Which of 10 films that contain chromium has a maximum atomic spin moment of 3.763 μB, within 0.040 μB? We calculate the maximum atomic spin moment for one candidate at a time, with PBE in VASP.

From earlier calculations we already know the mean nearest-neighbour distance for each candidate:

```
candidate       crystal structure                    film  mean nearest-neighbour distance (Å)
Zn2CrTe3(010)                Imm2                   6.6 Å                               2.6334
Cr3Sb2P(10-10)                  –  10 Å, P at the surface                               2.6158
TaCrO4(100)                  Cmmm                   6.5 Å                               1.8934
CrNiTe2(010)                 Imm2                  17.1 Å                               2.6493
CrTe(10-10)             NiAs type                   3.6 Å                               2.8099
NbCrO4(110)                I4_1md                   7.0 Å                               1.9055
CrSe(10-10)             NiAs type                  13.1 Å                               2.6361
CrSb(11-20)             NiAs type                   4.0 Å                               2.7033
CrSb2(010)                   Pnnm                   6.9 Å                               2.7608
CrAuS2(11-20)                R-3m                   5.3 Å                               2.3092
```

In earlier results for films that contain chromium, the maximum atomic spin moment mostly rises with the mean nearest-neighbour distance, so a larger mean nearest-neighbour distance points to a larger maximum atomic spin moment. This guides our choice.

First comes CrNiTe2(010): 3.569 μB. The result is below the target, so we move to a larger mean nearest-neighbour distance. The crystal CrTe(10-10), at 2.8099 Å, gives 3.744 μB. This crystal meets the target within the tolerance, and the search ends after two runs.